**The band gap as a criterion for choosing among crystals that contain hydrogen**

This section searches 11 crystals that contain hydrogen for a band gap of 5.12 eV, with a tolerance of 0.10 eV. The calculations use PBEsol in GPAW and proceed candidate by candidate. A separate relaxation with r2SCAN supplied the crystal structures. For each candidate, the mean atomic mass is known in advance, as listed below.

```
candidate	structure	mean atomic mass (u)
K2Na2H4SeS3	Cm	25.28
MgHF	P4/nmm	14.77
CdH2	rutile	38.14
HgHF	P4/nmm	73.53
ZnBe2H6	C222	9.94
BaPH	R3m	56.44
Ag2PdH2	I4/mmm	64.84
BaAsH	R3m	71.09
CaHF	P4/nmm	20.03
ZnH2	rutile	22.47
SnH5CI3N2	Amm2	45.37
```

Among crystals that contain hydrogen, a higher mean atomic mass has in earlier results mostly gone together with a smaller band gap. The search draws on this tendency. We begin with Ag2PdH2, which gives 0.00 eV. Too low a result points to a crystal with a lower mean atomic mass. The choice is ZnBe2H6, with 9.94 u. It yields 5.06 eV. The result falls within the tolerance around the target. This crystal is therefore the one looked for, found after two runs.